Calculations with VASP at the PBEsol level were carried out candidate by candidate to find which of 16 crystals of space group I-42d has a minimum optical phonon frequency of 142.95 cm⁻¹ within 6.00 cm⁻¹. The bulk modulus of each candidate is known from earlier calculations and is listed in the following table.

| candidate | bulk modulus (GPa) |
|---|---|
| BeSnP2 | 78.15 |
| NaPN2 | 133.99 |
| Al2AsP | 79.41 |
| MgGeN2 | 157.16 |
| CuSbN2 | 143.34 |
| GaCuTe2 | 56.01 |
| ZnSiP2 | 92.86 |
| Si2GeC | 133.17 |
| ZnGeAs2 | 68.44 |
| InAgSe2 | 54.05 |
| AlAuTe2 | 57.04 |
| ZnGeP2 | 83.19 |
| ZnGeN2 | 181.84 |
| InCuTe2 | 50.84 |
| MgGeP2 | 68.72 |
| AlCuTe2 | 57.68 |

Earlier results for crystals of space group I-42d show that those with a higher bulk modulus mostly have a higher minimum optical phonon frequency. This guides the choice among the candidates. A first calculation for InCuTe2 gives 49.18 cm⁻¹. Being too low, this led us to a candidate with a higher bulk modulus, namely Si2GeC (133.17 GPa), for which the calculation gives 146.41 cm⁻¹. This matches the target of 142.95 cm⁻¹ within the tolerance, so this crystal is the one in question.